Finding the thickness of a film with (11-20) faces that gives CdTe (wurtzite) a wanted band gap

We want the band gap of CdTe (wurtzite) to be 1.766 eV, within 0.040 eV, and vary the thickness of a film with (11-20) faces to get there. The calculations use PBE in GPAW. Only the following settings can be run: 4.7, 7, 9.3 and 11.6 Å.

We start at 11.6 Å and obtain 1.404 eV. Next run: 7 Å, which gives 1.754 eV. It was chosen because the first run used a setting at one end of the range and gave too low a value, so all remaining candidates lie on one side. That is close enough to the target 1.766 eV, and the search ends after two runs.